At which biaxial strain in the (11-20) plane does the in-plane stress of Y3Sc2GaN6 (P3m1) come to 4.45 GPa, within 0.50 GPa? This is determined here with MACE-MPA-0 calculations carried out in MACE 0.3.16. Runs can be carried out only at -1.6, -0.8, +0.8 and +1.6 %, so the answer has to be found among these settings.

Starting at −0.8 %, the calculation returns −2.94 GPa. So far the value is too low. Since more stretching needs more tensile stress, the next setting should lie on the side that corrects this, and +1.6 % was chosen. It gave 4.31 GPa. The value now agrees with the target of 4.45 GPa within the tolerance, and the search is complete after two runs.